At which share of Al replaced by Cd does the lattice parameter b of Mg3Al4 (C2/m) reach 2.984 Å, within 0.010 Å? I answered this with LDA calculations in the unnamed code. The only settings available for runs are 0, 25, 50, 75 and 100 %.

At 100 % the result is 3.204 Å. Since the starting setting was already an extreme one and the result was too high, I could only move in one direction. The next run, with 75 %, gives 3.115 Å. Right direction, not far enough yet. Next is 50 %, giving 3.069 Å.

By a straight line through the two latest results the target lies at about 4 %. At 0 %, the closest available, I get 2.944 Å. The linear estimate from the last two points is about 16 %. I ran the closest available setting, 25 %, and got 2.981 Å. That is close enough to 2.984 Å, so I ended the search here.